Adjustment of pressure to obtain a prescribed density for InCuO2 (P4mm)

It is to be determined at which pressure the density of InCuO2 (P4mm) reaches 7.26 g/cm³, within 0.05 g/cm³. This is answered by calculations with PBE in VASP. No setting other than 0, 2, 4 and 8 GPa can be used in a run.

A first calculation at 0 GPa yields 6.62 g/cm³. The value obtained so far is too low. Since pressure raises the density, the next run is made with 2 GPa, which gives 6.99 g/cm³. The last two runs are joined by a straight line, which meets the target at roughly 3.5 GPa. A run at 4 GPa, the nearest available setting, yields 7.25 g/cm³. With this result inside the tolerance, the search is complete after three runs.